# Picking a crystal by maximum zone-centre phonon frequency without LO shift among crystals that contain zirconium

The goal is a maximum zone-centre phonon frequency without LO shift of 596 cm⁻¹, within 20 cm⁻¹. There are 9 crystals that contain zirconium to choose from, and each is calculated with PET-MAD-S 1.6 in UPET 0.3.1 only when needed.

Known from earlier calculations, the mean nearest-neighbour distance of each candidate is given in the following table.

```
candidate          mean nearest-neighbour distance (Å)
ZrSi5N8 (Pm)                                    1.7509
Zr3HfN4 (R-3m)                                  2.2759
ZrNb3N4 (R-3m)                                  2.2235
YZrHf2 (Pmm2)                                   3.2111
Zr3Ge2PbC2 (Cmm2)                               2.2706
ZrMoN2 (R-3m)                                   2.2253
Zr2SiGe (Pmn2_1)                                2.6339
Zr2NbCN2 (Imm2)                                 2.2543
ZrW2C3 (P-3m1)                                  2.2109
```

Among crystals that contain zirconium, earlier results show that a larger mean nearest-neighbour distance mostly goes with a lower maximum zone-centre phonon frequency without LO shift. We use this to choose the next candidate.

1. Starting with Zr3HfN4, the result is 494 cm⁻¹.
2. Since the result is too low, we pick a crystal with a smaller mean nearest-neighbour distance, namely ZrW2C3 (2.2109 Å), and get 628 cm⁻¹.
3. Too high. A larger mean nearest-neighbour distance is needed, so Zr2NbCN2 (2.2543 Å) is next, giving 590 cm⁻¹.

The search among the candidates therefore ends with this crystal, whose result lies within the tolerance.